Screening crystals of space group Cm by mean nearest-neighbour distance

The question was which of 13 crystals of space group Cm reaches a mean nearest-neighbour distance of 2.573 Å within 0.030 Å, and we answered it by calculating one candidate at a time with r2SCAN in GPAW.

We already had the mean atomic mass of each candidate, listed here.

```
candidate       mean atomic mass (u)
Si3C                            24.1
SiGe                            50.4
Hf2Si2SO7                       46.4
KPH2SO3                         19.0
ZrHfCN                          73.9
LaNb2AlO8                       40.0
Si3Ge4Sn                        61.7
In2AsP                          83.9
WSiGe                           94.9
Si2GeSn                         61.9
Al2GaCd3As3Se3                  76.9
Al3Ga2Sb4As                     78.2
Cu5Ag4Sn2Sb                     92.4
```

The choice is guided by earlier results for crystals of space group Cm, in which a higher mean atomic mass mostly came with a larger mean nearest-neighbour distance. The first candidate is Si3Ge4Sn, whose mean nearest-neighbour distance comes out as 2.431 Å. The value is below the target, and the next candidate therefore has a higher mean atomic mass. For ZrHfCN, with 73.9 u, the result is 2.293 Å. The result for ZrHfCN moved away from the target, against the rule of thumb, so the mean atomic mass is clearly not all that counts. We continued the search nonetheless. Since the result is too low, we chose Cu5Ag4Sn2Sb, whose mean atomic mass is higher at 92.4 u, and obtained 2.754 Å. A linear estimate from the last two results points to a mean atomic mass of about 85.1 u. Among those left, In2AsP (83.9 u) is closest, with a result of 2.576 Å. This is within the tolerance, so the crystal sought has been found after four runs.